To find the strain along [0001] under uniaxial stress that brings the mean nearest-neighbour distance of Zn3AlGaO6 (R3m) to 1.955 Å (tolerance 0.001 Å), we ran a series of SevenNet-0 calculations in SevenNet 0.13.0. Within this study, runs can be made at -3, -1.5, 0, +1.5 and +3 % and at no other setting.

Starting from 0 %, we obtain 1.962 Å.

At this stage the result was too high. It is known that stretching a crystal usually moves its atoms apart, so -1.5 % was chosen next, giving 1.959 Å.

A straight line through the last two runs reaches the target at about -3.5 %. The nearest available setting, -3 %, gives 1.955 Å.

Since this result is within the tolerance, no further runs were needed. In total, the search took three runs.

A full record of the runs, kept in the order of execution, is given in the table below.

```
strain (%),mean nearest-neighbour distance (Å)
0,1.962
-1.5,1.959
-3,1.955
```